This entry records a search among 9 crystals that contain bromine for one with a maximum zone-centre phonon frequency without LO shift of 3671.7 cm⁻¹, to within 7.0 cm⁻¹. Candidates are calculated one after another using PBE in VASP.

From previous calculations, the following values of the volume per atom are known for the candidates.

```
candidate                   volume per atom (Å³)
CsPbBr3 (cubic perovskite)                  42.9
Ba3CaBr8 (Pm-3m)                            36.9
K2PtBr6 (Fm-3m)                             32.8
K5Br4Cl (I4/mmm)                            36.8
Cs2SnI4Br2 (I4/mmm)                         45.9
CsHgIBr2 (P4/mmm)                           39.5
Na4BrN (P-6m2)                              23.0
K6IBrO2 (P4/mmm)                            30.3
Li4H3BrO3 (P2_1/m)                          12.4
```

Earlier results for crystals that contain bromine show that those with a larger volume per atom mostly have a lower maximum zone-centre phonon frequency without LO shift. This trend guides the choice of candidates here. For Ba3CaBr8, the first candidate, the calculation gave 126.5 cm⁻¹. The result falls short of the target. The next candidate is therefore Na4BrN, whose volume per atom is smaller at 23.0 Å³. Its result was 286.4 cm⁻¹. As the value is too low, the search moved to a smaller volume per atom, choosing Li4H3BrO3 (12.4 Å³). The calculation gave 3670.4 cm⁻¹. This identifies the crystal in question, and no further candidates were examined.